## Search among crystals that contain arsenic for a target band gap

This report covers a search among 13 crystals that contain arsenic for a band gap of 0.37 eV within 0.07 eV. Each candidate is calculated separately with r2SCAN in GPAW 26.7.0. All structures were first relaxed with PBEsol and then used as input.

Candidates and their known mean atomic masses:

```
candidate   structure  mean atomic mass (u)
CaCd2As2        P-3m1                 82.95
Tl2SnAs2S6        P-3                 79.06
Pt4As7N            R3                109.90
AlGa2As3           Cc                 65.20
AlGa2As2P          P1                 57.87
Ca3As2O8         R-3m                 30.62
Ga5SbAs4         Imm2                 77.01
ZnGeAs2         I-42d                 71.96
AlIn2SbAs2       P3m1                 88.04
In4SbAsP2       I-42m                 89.74
In3As2P          P3m1                 87.55
VMnSbAs          P3m1                 75.64
Li5AsO          F-43m                 17.95
```

In earlier results for crystals that contain arsenic, mean atomic masses and band gaps mostly moved in opposite directions: a higher mean atomic mass, a smaller band gap. This trend guides the selection here. Li5AsO is calculated first and gives 0.90 eV. Above target. The next candidate, Ca3As2O8, has a higher mean atomic mass of 30.62 u and returns 4.79 eV. Ca3As2O8 deviates from the expected trend: its value moved away from the target. Mean atomic mass alone does not determine the outcome. Continuing. Since the result is above target, Pt4As7N is chosen for its higher mean atomic mass of 109.90 u. It gives 0.00 eV. This is too low, so a crystal with a lower mean atomic mass is next: AlIn2SbAs2, with 88.04 u. It gives 0.00 eV. Since the result is below target, Tl2SnAs2S6 is chosen for its lower mean atomic mass of 79.06 u. It gives 1.32 eV. Fitting a straight line to the last two results gives a mean atomic mass near 85.52 u. In3As2P, with 87.55 u, is closest among those left and returns 0.37 eV. This is the crystal that was looked for, and the search ends.